Among 12 crystals that contain chlorine, which one reaches a minimum direct gap of 3.369 eV within 0.200 eV? r2SCAN calculations in VASP test one candidate at a time. All structures come from an earlier relaxation with PBE.

The table lists the known mean atomic mass of every candidate.

```
candidate            structure  mean atomic mass (u)
CsPbCl3       cubic perovskite                  89.3
K2ZrWCl6                 P-3m1                  56.6
Li6BrClO2               P4/mmm                  18.9
Cs2InSbBrCl5              I4mm                  76.0
KCl                  CsCl type                  37.3
KAs4ClO6                P6/mmm                  39.2
Cs2Au2Br5Cl               Fmm2                 109.5
Cs4RbBr2Cl3             P4/mmm                  88.3
Na3In2Cl5                 C2/m                  47.6
Ba2CaCl6                I4/mmm                  58.6
Rb2Sn2I3Cl3               Pmmm                  89.5
Na5Br4Cl                I4/mmm                  47.0
```

Earlier results for crystals that contain chlorine show that those with a higher mean atomic mass mostly have a smaller minimum direct gap. This guides the choice among the candidates. The search starts with KCl, which gives 5.827 eV. This is too high, so the next candidate has a higher mean atomic mass: Cs2InSbBrCl5, at 76.0 u. It gives 1.079 eV. A straight line through the last two results puts the target at a mean atomic mass of about 57.3 u. Of the crystals left, K2ZrWCl6 comes nearest (56.6 u) and gives 0.540 eV. Against the rule of thumb, K2ZrWCl6 moved the result away from the target. The mean atomic mass alone does not decide the outcome. Since the value lies below the target, KAs4ClO6 is chosen next for its lower mean atomic mass of 39.2 u. It yields 3.731 eV. By a linear estimate, the target lies at a mean atomic mass of about 41.2 u. The next candidate is Na5Br4Cl, nearest at 47.0 u, with a result of 4.951 eV. This goes against the rule of thumb: the value for Na5Br4Cl lies further from the target. Other factors besides the mean atomic mass play a part. Since the value lies above the target, Na3In2Cl5 is chosen next for its higher mean atomic mass of 47.6 u. It yields 3.261 eV. This crystal meets the target of 3.369 eV within the tolerance and is the one that was looked for.